Goal: a band gap of 0.593 eV, within 0.100 eV, among 14 crystals of 5 elements. Method LDA, program GPAW, one crystal per run. Relaxation was done separately, with PBEsol. Mean atomic mass of each candidate, already known:

<table>
<tr><th>candidate</th><th>mean atomic mass (u)</th></tr>
<tr><td>Rb2NaTi2AgO6 (C2)</td><td>41.1</td></tr>
<tr><td>ZrHfTiMoO8 (P2)</td><td>45.1</td></tr>
<tr><td>SrCaHfSnO6 (F-43m)</td><td>52.1</td></tr>
<tr><td>Mg2ZrHf2TiO10 (Cm)</td><td>44.0</td></tr>
<tr><td>LaScTiBiO6 (Pm)</td><td>53.7</td></tr>
<tr><td>ScInSiGeO7 (P1)</td><td>33.9</td></tr>
<tr><td>Sc4Al2GaInN8 (Cmmm)</td><td>33.1</td></tr>
<tr><td>RbGa4Tl3Te4Se4 (C222)</td><td>112.7</td></tr>
<tr><td>Ga4In4TeSe6S (Amm2)</td><td>85.7</td></tr>
<tr><td>Cs6YSc2As3Se3 (P-62m)</td><td>95.9</td></tr>
<tr><td>MgHgSnSe2S2 (C2)</td><td>80.8</td></tr>
<tr><td>Mg2Ag4Ge2Te7S (P1)</td><td>96.9</td></tr>
<tr><td>CsRbTl2BrCl5 (Imm2)</td><td>88.4</td></tr>
<tr><td>Y6AlGaCd2S14 (P3)</td><td>54.3</td></tr>
</table>

Guide for the search: in earlier results for crystals of 5 elements, band gap mostly falls as mean atomic mass rises, a higher mean atomic mass going with a smaller band gap.

SrCaHfSnO6 first. Result 3.801 eV. Above target, so higher mean atomic mass next: Mg2Ag4Ge2Te7S, mean atomic mass 96.9 u, gives 0.000 eV. A line through the last two points gives mean atomic mass near 89.9 u. CsRbTl2BrCl5, at 88.4 u, is nearest. Result 0.598 eV. This crystal fits. No further candidates checked.